The aim is to find the pressure at which the density of AlBAs2 (P-4m2) reaches 4.484 g/cm³, within 0.010 g/cm³. This is determined by a series of PBEsol calculations in Quantum ESPRESSO. Within this study, a crystal can be evaluated at 0, 2, 4 and 6 GPa only.

At 0 GPa, the initial calculation yields 4.319 g/cm³. The result up to this point is too low. Given that pressure raises the density, the setting 2 GPa is examined next. It gives 4.406 g/cm³.

According to a linear estimate based on the last two runs, the target should be met at about 3.8 GPa. At 4 GPa, the nearest setting that can be used, the result is 4.489 g/cm³. The result at 4 GPa, 4.489 g/cm³, is sufficiently close to 4.484 g/cm³. In total, three runs were needed.

The runs described above are listed below in the order in which they were carried out.

| pressure (GPa) | density (g/cm³) |
|---|---|
| 0 | 4.319 |
| 2 | 4.406 |
| 4 | 4.489 |